## Finding the biaxial strain in the (001) plane at which BaCeNCl3 (Ima2) reaches a target density

Calculations with PET-OMat-S in UPET 0.3.1 are used to determine the biaxial strain in the (001) plane at which the density of BaCeNCl3 (Ima2) equals 4.122 g/cm³, within a tolerance of 0.010 g/cm³. Only the settings 0, +1.2, +2.4 and +3.6 % can be used in the calculations.

At 0 %, the calculation yields 4.184 g/cm³. It is known that stretching a crystal usually lowers its density. With the present value too high, the search therefore continues with +2.4 %, and the result is 3.987 g/cm³. From the last two runs, a linear estimate gives about +0.8 %. The next run is made at +1.2 %, the setting closest to it, with the result 4.123 g/cm³. Since this is within the tolerance, the search is complete.